For AlCo (CsCl type), we seek the pressure at which the Fermi velocity comes to 2.919 ×10⁵ m/s within 0.010 ×10⁵ m/s, using PBE calculations in SIESTA 5.4.2. Calculations are available only at 0, 3, 6 and 12 GPa, so the answer must be chosen from these settings.

At 0 GPa, the starting point, the result is 2.807 ×10⁵ m/s. The opening run, at the outermost setting, returned a value that is too low. The remaining candidates all lie on one side of it, so 3 GPa follows, with a result of 2.861 ×10⁵ m/s. The last two points, joined by a straight line, meet the target at roughly 6.2 GPa. The closest available setting is 6 GPa, with a result of 2.916 ×10⁵ m/s. This meets the target of 2.919 ×10⁵ m/s within the tolerance, and no further runs are needed.